**Matching a target band gap within crystals of space group Cm that contain selenium**

Among 9 crystals of space group Cm that contain selenium, I want one whose band gap is 0.536 eV, within 0.080 eV. I run GLLB-SC in GPAW, one candidate after another. I relaxed all crystal structures with PBE before these calculations.

The table gives the known mean atomic mass of every candidate.

```
candidate,mean atomic mass (u)
Zn6Se5S,68.27
Mg2Hg2TeSe3,101.79
SiGe2PbSe5,86.16
Mg5Cd5Se8S2,68.97
Ge2SnTe2Se,99.69
Zn3Be3Se2S4,42.45
Zn2Cd3Te2Se2S,91.32
ZnCd3Se4,89.81
Zn5Cd5Se8S2,79.24
```

Among crystals of space group Cm that contain selenium, a higher mean atomic mass has mostly gone with a smaller band gap in earlier results. This guides my choice. I start with Zn5Cd5Se8S2. Its band gap comes out at 1.496 eV. The result is above the target, so the next pick has a higher mean atomic mass. That is Zn2Cd3Te2Se2S, with 91.32 u, and it gives 0.986 eV. Too high. Moving to a higher mean atomic mass, the next choice is Ge2SnTe2Se (99.69 u), which yields 0.537 eV. This crystal fits, which ends the search.